## Locating a wanted density among crystals of space group I4/m

The task in this entry is to find, among 14 crystals of space group I4/m, one whose density is 8.8 g/cm³ within 0.2 g/cm³. Each candidate is calculated separately with PBE in CP2K 2026.2. The mean atomic mass of each candidate is already known and is listed below.

```json
[
  {"candidate": "Sr2HfTiO6", "mean atomic mass (u)": 50},
  {"candidate": "Ca2NbBiO6", "mean atomic mass (u)": 48},
  {"candidate": "Sr2TiIrO6", "mean atomic mass (u)": 51},
  {"candidate": "Ca2VBiO6", "mean atomic mass (u)": 44},
  {"candidate": "Cs4Sn3PbI12", "mean atomic mass (u)": 131},
  {"candidate": "Ni4W", "mean atomic mass (u)": 84},
  {"candidate": "Ca2TaBiO6", "mean atomic mass (u)": 57},
  {"candidate": "TiSnPb2O6", "mean atomic mass (u)": 68},
  {"candidate": "PbZrO3", "mean atomic mass (u)": 69},
  {"candidate": "TiRuPb2O6", "mean atomic mass (u)": 66},
  {"candidate": "Hf5P4C", "mean atomic mass (u)": 103},
  {"candidate": "Sr2VBiO6", "mean atomic mass (u)": 53},
  {"candidate": "RuSnPb2O6", "mean atomic mass (u)": 73},
  {"candidate": "Sr2PdTeO6", "mean atomic mass (u)": 51}
]
```

The choice is guided by a trend seen earlier for crystals of space group I4/m. Where the mean atomic mass is higher, the density is mostly higher as well.

I start with TiSnPb2O6 and obtain 8.4 g/cm³. To bring the value up I take RuSnPb2O6, whose mean atomic mass of 73 u is higher. It yields 8.8 g/cm³. This crystal fits 8.8 g/cm³, and it ends the search after two runs.